The target is a strain normal to the plane of -1.50 % for CaZn2P2 (P-3m1), to within 0.20 %. The setting varied is biaxial strain in the (10-10) plane, and each run uses PBEsol in GPAW. Of all possible settings, only -3, -1.5, +1.5 and +3 % are covered by calculations.

The search begins at -1.5 %, with a result of 0.76 %.

It is known that a crystal that is stretched in a plane usually gets thinner across it. With the current value too high, the next run uses +1.5 % and yields -0.74 %.

A straight line through the last two runs reaches the target at about +3.0 %. The nearest available setting is +3 %, which gives -1.44 %.

The search is complete after three runs, since the result lies within the tolerance.

The runs described above are listed below in the order in which they were made.

| strain (%) | normal strain (%) |
|---|---|
| -1.5 | 0.76 |
| 1.5 | -0.74 |
| 3 | -1.44 |